**Finding a crystal with a set band gap among crystals of three elements**

This search covers 9 crystals of three elements and looks for a band gap of 0.595 eV within 0.100 eV, using revPBE+U as implemented in VASP for one candidate after another.

Below is the mean atomic mass of each candidate, known before the search starts.

```
candidate         mean atomic mass (u)
Mg3ZnO4 (Pm-3m)                     25
Mg3ZnO4 (R-3m)                      25
Mg3ZnO4 (Cmmm)                      25
Mg3ZnO4 (P4/mmm)                    25
Zn2TeS (P3m1)                       73
LuRh3C (Pm-3m)                      99
DyRh3C (Pm-3m)                      97
ErRh3C (Pm-3m)                      98
YRh3C (Pm-3m)                       82
```

A useful guide for crystals of three elements: in earlier results, a higher mean atomic mass mostly came with a smaller band gap. We choose candidates with this in mind.

Our first calculation is for Mg3ZnO4 (Pm-3m): 3.045 eV. To bring the value down we choose a higher mean atomic mass: Zn2TeS has 73 u and gives 0.571 eV. That meets the target of 0.595 eV within the tolerance, and the search stops here.